### The shear modulus of crystals that contain phosphorus: a screening study

Which of 12 crystals that contain phosphorus has a shear modulus of 30 GPa, within 1 GPa? We calculate the shear modulus with PET-OMAD-S in UPET, one candidate at a time.

The volume per atom of each candidate is known from earlier calculations and is listed in the table below.

| candidate | structure | volume per atom (Å³) |
|---|---|---|
| Mg2CdPCl3 | P4/mmm | 20.94 |
| Na2Mg3P2S | P4/mmm | 18.82 |
| Al2InP3 | Imm2 | 21.94 |
| Al10Sb3As2P5 | Pm | 23.27 |
| TaReWP3 | Cm | 14.45 |
| Al2AsP | Pmmm | 16.97 |
| RbBa2PCl2 | P-6m2 | 34.49 |
| AlGa7As5P3 | Pm | 21.73 |
| Al8AsP7 | R3m | 20.75 |
| In4AsP3 | P-4m2 | 26.09 |
| Ga3SbP2 | I-4m2 | 22.64 |
| In5SbAsP3 | R3m | 27.63 |

The choice is guided by earlier results for crystals that contain phosphorus, in which a larger volume per atom mostly goes with a lower shear modulus.

First, RbBa2PCl2 is calculated, with a result of 15 GPa. Because the last result is too low, the next choice is In5SbAsP3, a crystal with a smaller volume per atom (27.63 Å³). It gives 25 GPa. A linear estimate from the last two results places the target near a volume per atom of 24.20 Å³. The nearest remaining candidate is Al10Sb3As2P5 (23.27 Å³), which yields 34 GPa. We next take In4AsP3, whose volume per atom of 26.09 Å³ is closest to the linear estimate of 25.21 Å³ from the last two results. It gives 30 GPa. The result is within the tolerance, so this is the crystal we were looking for.